The task is to find the biaxial strain in the (110) plane at which GaInAsP (P-4m2) has a mean nearest-neighbour distance of 2.4687 Å, within 0.0010 Å. The runs use GFN1-xTB in tblite. At settings other than -3.6, -2.4, -1.2 and 0 %, no runs are possible.

A first calculation at 0 % yields 2.4914 Å.

Here the value is too high. It is known that stretching a crystal usually moves its atoms apart, so -2.4 % is chosen next. The run gives 2.4759 Å.

From the last two runs, a linear estimate gives about -3.5 %. Of the settings available, -3.6 % is nearest: 2.4683 Å.

Result: -3.6 %, where the value is 2.4683 Å. It took three runs to get there.

All runs described above are listed below in the order in which they were made.

| strain (%) | mean nearest-neighbour distance (Å) |
|---|---|
| 0 | 2.4914 |
| -2.4 | 2.4759 |
| -3.6 | 2.4683 |